Which of 14 crystals of space group P321 has a volume per atom of 13.6 Å³, within 0.1 Å³? The volume per atom is calculated for one candidate at a time with PBE+U in VASP. The candidates, with their known mean atomic mass:

```
candidate     mean atomic mass (u)
AlNiCuF6                        29
LiMnInF6                        32
Mn4Al2In3O14                    37
CsCrS2O8                        31
La3TiFe5O14                     42
NaAlCoF6                        25
La3HfMn5O14                     48
LiGaCoF6                        28
Ca3Fe2Ge4O14                    32
Li6VMn2F18                      20
LiMnGaF6                        27
La3Mn5SnO14                     45
MnFe2Cu6F18                     33
Sr3MnGe5O14                     39
```

The choice is guided by earlier results for crystals of space group P321, in which the volume per atom is mostly larger where the mean atomic mass is higher.

Calculation begins with La3Mn5SnO14, whose volume per atom is 14.1 Å³. To lower the result, La3TiFe5O14, with a lower mean atomic mass of 42 u, is calculated next: 13.6 Å³. This crystal is therefore the one sought, and the search ends.